**Picking a crystal by its estimated Vickers hardness from crystals that contain gallium**

The goal is an estimated Vickers hardness of 6.1 GPa, to within 0.4 GPa, among 8 crystals that contain gallium. Candidates are calculated one after another with PBE in ABINIT.

Earlier calculations give the following mean nearest-neighbour distances for the candidates.

| candidate | mean nearest-neighbour distance (Å) |
|---|---|
| AlGaSbP (P3m1) | 2.4689 |
| GaN (wurtzite) | 1.9694 |
| GaAs (zinc blende) | 2.4885 |
| Al5GaN6 (P31m) | 1.9065 |
| GaP (zinc blende) | 2.3862 |
| GaSb (zinc blende) | 2.6932 |
| GaN (zinc blende) | 1.9718 |
| GaAlP2 (P-4m2) | 2.3841 |

Among crystals that contain gallium, a larger mean nearest-neighbour distance has mostly gone with a lower estimated Vickers hardness in earlier results, and the search uses this.

GaSb comes first and gives 4.3 GPa.

The result is below the target. We move to a smaller mean nearest-neighbour distance and take GaAs (2.4885 Å), which gives 6.1 GPa.

This crystal matches the target value 6.1 GPa, so the search stops after two runs.